The question addressed by these PET-OMat-S calculations in UPET 0.3.1 is at which pressure the density of Ni3Pt (Cu3Au type) equals 12.85 g/cm³, within a tolerance of 0.02 g/cm³. Runs can be performed at 0, 2, 4 and 6 GPa, and at no settings in between.

At 0 GPa, the first calculation gives a value of 12.72 g/cm³. At this point the result is too low. It is known that pressure raises the density. This points the search toward 4 GPa, where the value is 12.97 g/cm³. From the last two runs, a linear estimate puts the target at about 2.1 GPa. The closest setting available is 2 GPa, and there the result is 12.85 g/cm³. The value is close enough to the target, and the search ends after three runs.